Y3Ru (Pnma): finding the biaxial strain in the (001) plane that gives the wanted mean nearest-neighbour distance

The question here is which biaxial strain in the (001) plane brings the mean nearest-neighbour distance of Y3Ru (Pnma) to 2.7743 Å, within 0.0020 Å. I ran PET-MAD-S 1.6 in UPET 0.3.1 to find it. The available runs cover -3, -2, -1 and 0 % and nothing in between.

Starting at -1 %, I obtain 2.7624 Å. At this point the value was too low, and it is known that stretching a crystal usually moves its atoms apart. Following that, I tried 0 %, which gave 2.7754 Å. This result meets the target within the tolerance, and two runs were enough. Between the runs, the interpolated setting for exactly 2.7743 Å is about -0.08 %.